### Finding the share of O replaced by As that gives SnO2 (rutile) a chosen gap between filled and empty levels

Question: at which share of O replaced by As does the gap between filled and empty levels of SnO2 (rutile) reach 0.944 eV, within 0.060 eV? Calculations with HSE06 in VASP 6.6.1 answer it. Structures had been relaxed with r2SCAN before these calculations. Runs are possible only at the following settings: 0, 3.12, 6.25 and 12.5 %.

The search starts at 3.12 %, which gives 1.084 eV. Since the value is too high and the direction is not yet known, the next run is at 12.5 %. It gives 0.000 eV. The runs at 3.12 % and 12.5 % bracket the target. A run at 6.25 %, between them, gives 0.924 eV. The result is close enough to 0.944 eV, and the search is complete after three runs. Exactly 0.944 eV would lie at about 5.86 %, by interpolation between runs.

Every run made so far is collected below, earliest first.

```
share replaced (%),gap between filled and empty levels (eV)
3.12,1.084
12.5,0.000
6.25,0.924
```